# Minimum direct gap among crystals of space group P3m1

Among 10 crystals of space group P3m1, one with a minimum direct gap of 2.9 eV, within 0.1 eV, was sought. Candidates were calculated one after another with RPBE, using ABINIT. The geometries used here came from an earlier relaxation with PBEsol.

The candidates are listed below with their known mean atomic mass.

\begin{tabular}{lr}
\hline
candidate & mean atomic mass (u) \\
\hline
Al3InN4 & 31.47 \\
MgCd3TeSe3 & 90.76 \\
Al3SbAs2 & 58.76 \\
Al3SbP2 & 44.11 \\
Ga3InN4 & 47.50 \\
Y2Sc3GaN6 & 38.87 \\
SiSnC2 & 42.70 \\
SiC & 20.05 \\
SiGe & 50.36 \\
Y2Sc3InN6 & 42.63 \\
\hline
\end{tabular}

In earlier results for crystals of space group P3m1, those with a higher mean atomic mass tended to have a smaller minimum direct gap. Candidates were chosen with this in mind.

The calculation for Ga3InN4, the starting candidate, gave 0.9 eV. A candidate with a lower mean atomic mass was needed because the result was too low. SiC, with 20.05 u, gave 2.9 eV. This crystal matched the target of 2.9 eV, and the search was ended after two runs.